At which pressure does the lattice parameter c of ReMoS4 (P-3m1) come to 24.08 Å, within 0.02 Å? This is found out here by a series of calculations with r2SCAN+D3(BJ), carried out in VASP. Runs are restricted to a fixed set of settings, namely 0, 0.5, 1 and 1.5 GPa.

The first run is made at 0 GPa, and a value of 24.23 Å is obtained.

So far the result is too high. It is known that pressure usually shortens the lattice parameters. Accordingly, 0.5 GPa is tried next, and 24.07 Å is obtained.

This is within the tolerance, so the search is complete.

By interpolation between the runs, a value of exactly 24.08 Å is expected at about 0.469 GPa.